At which pressure does the density of Al4Ni3Pt (R3) come to 7.98 g/cm³, within a tolerance of 0.01 g/cm³? This is established through calculations with PBEsol using VASP. The set of permitted settings comprises 0, 1.5, 3 and 6 GPa and nothing beyond these.

The starting point is 0 GPa, which gives 7.85 g/cm³. The result so far is too low. The relation that pressure raises the density determines the side on which the search continues, and the calculation at 3 GPa yields 7.98 g/cm³. The value falls within the accepted tolerance, which brings the search to an end after two runs.